# Finding the biaxial strain in the (001) plane at which Zn2TeSe (P-4m2) reaches a wanted phonon-limited hole mobility at 300 K

At which biaxial strain in the (001) plane does the phonon-limited hole mobility at 300 K of Zn2TeSe (P-4m2) reach 179 cm²/(V s), within 9 cm²/(V s)? We answer this with PBEsol calculations in Quantum ESPRESSO 7.5. For the mobility, the bands were fitted to HSE06 in VASP, and the electron–phonon couplings come from a GGA in Quantum ESPRESSO. Runs can be performed at -3.6, -2.4, -1.2 and 0 %, but not at any intermediate setting.

Starting at -1.2 %, we obtain 204 cm²/(V s).
Too high so far. To see which way to move, we add a run at -2.4 %, giving 239 cm²/(V s).
Fitting a straight line to the last two runs gives about -0.3 %. Running at 0 %, the nearest setting, yields 158 cm²/(V s).
We close the search with 0 % as the best setting, at 158 cm²/(V s), though it is outside the tolerance. The target of 179 cm²/(V s) lies between the results for the neighbours -1.2 % and 0 %, and a straight line between them meets it at about -0.5 %.